# Adjusting the biaxial strain in the (111) plane to set the density of Fe5Mo3 (Im-3m)

For Fe5Mo3 (Im-3m), we searched for the biaxial strain in the (111) plane yielding a density of 8.600 g/cm³ within 0.020 g/cm³, with each run calculated at the PBE level in Quantum ESPRESSO. Runs can be carried out only at 0, +1.2, +2.4 and +3.6 %, with no intermediate settings.

Starting at 0 %, we obtain 9.002 g/cm³. It is known that stretching a crystal usually lowers its density. As the value reached so far is too high, the search moves to the side this points to, where +2.4 % gives 8.742 g/cm³. A straight line through the last two runs reaches the target at about +3.7 %. The nearest available setting is +3.6 %, which gives 8.607 g/cm³. After three runs, the setting +3.6 % yields 8.607 g/cm³, which satisfies the target of 8.600 g/cm³.